The objective is to find, among 14 crystals of the WC type, a crystal whose bulk modulus is 307 GPa within 10 GPa. Each candidate is calculated separately with PBEsol in VASP 6.6.1. For each candidate, the volume per atom is already known from previous calculations and is listed below.

| candidate | volume per atom (Å³) |
|---|---|
| CuPt | 13.449 |
| WN | 10.102 |
| VN | 8.357 |
| ZrSe | 19.456 |
| CuAg | 14.224 |
| CrC | 8.048 |
| WB | 11.292 |
| IrRu | 13.699 |
| LiMg | 20.952 |
| LiPt | 13.449 |
| FeCo | 9.818 |
| LiPd | 13.481 |
| CdPt | 16.776 |
| HfSe | 18.745 |

Within crystals of the WC type, earlier results show a lower bulk modulus for most of those with a larger volume per atom. This serves as a guide in choosing among the candidates. Starting with VN, the calculation yields a bulk modulus of 363 GPa. To lower the result, the next crystal has a larger volume per atom: WN, at 10.102 Å³. Its calculation gives 406 GPa. The result for WN moved away from the target, contrary to the rule of thumb. This indicates that the volume per atom is not the sole factor. The search continues. Since the result exceeds the target, the next candidate should have a larger volume per atom. This is CuPt (13.449 Å³), which gives 227 GPa. Using a linear estimate from the last two results, the target corresponds to a volume per atom of about 11.953 Å³. WB is closest with 11.292 Å³, and its calculation yields 307 GPa. The search is therefore complete, with this crystal as the result after four runs.